## Selection of a crystal by Young's modulus from crystals of space group I4/mcm

Which of 13 crystals of space group I4/mcm has a Young's modulus of 241.9 GPa, within 9.0 GPa? The Young's modulus is calculated with PET-OMAD-S in UPET 0.3.1, one candidate at a time. Earlier calculations give the volume per atom of each candidate:

| candidate | volume per atom (Å³) |
|---|---|
| KBrF4 | 17.78 |
| HfV4Si3 | 13.79 |
| Ta2Si | 15.82 |
| K4PbTe3 | 35.42 |
| NaPdPSe4 | 25.74 |
| KInTe2 | 33.27 |
| Sc2Ir | 19.46 |
| Ti5AlSb2 | 17.35 |
| BaZrO3 | 14.62 |
| KHF2 | 13.36 |
| InAgI2 | 31.27 |
| Ti2Ir | 16.39 |
| TaV4Si3 | 13.45 |

The choice of the next candidate follows a trend from earlier results for crystals of space group I4/mcm: where the volume per atom is larger, the Young's modulus is mostly lower.

The calculation for TaV4Si3 comes first and yields 266.7 GPa. The result exceeds the target. Next comes Ta2Si, whose volume per atom is larger at 15.82 Å³. Result: 235.7 GPa. With this result inside the tolerance, the crystal is identified and the search is complete after two runs.